## In search of the right thickness of a film with (001) faces: the mean nearest-neighbour distance of W2Mo (I4/mmm)

Calculations with PBEsol, performed in VASP, are used to locate the thickness of a film with (001) faces at which W2Mo (I4/mmm) has a mean nearest-neighbour distance of 2.6448 Å, within 0.0010 Å. Calculations are available only at the following settings: 4.7, 9.4, 14.2 and 18.9 Å.

The first run, at 14.2 Å, gives 2.6764 Å. The value exceeds the target. Since one point alone gives no direction, a further run follows at 9.4 Å, yielding 2.6478 Å. The step helped but fell short, so the setting is pushed on to 4.7 Å, giving 2.6454 Å. The value is acceptably close to 2.6448 Å, and no further runs are required.